Adjusting biaxial strain in the (010) plane to reach a target strain normal to the plane for Zn3PbTe2Se2 (Cm)

At which biaxial strain in the (010) plane does the strain normal to the plane of Zn3PbTe2Se2 (Cm) equal −1.9 %, within 0.2 %? PBE+D3 calculations in SIESTA are used to answer this. Runs are available at -2.4, -1.2, +1.2 and +2.4 % and at no intermediate or further settings.

At −2.4 %, the first calculation gives 2.2 %. Because a crystal that is stretched in a plane usually gets thinner across it, a value that is too high indicates which side to search. The next setting was −1.2 %, and the result was 1.0 %.

Drawing a straight line through the last two points puts the target near +1.7 %. The run at +1.2 %, the nearest available setting, gives −1.0 %. A linear estimate based on the last two runs gives +2.3 %. This is rounded to the nearest available setting, +2.4 %, which gives −1.8 %. The result is within the tolerance, which ends the search. In total, four runs were needed.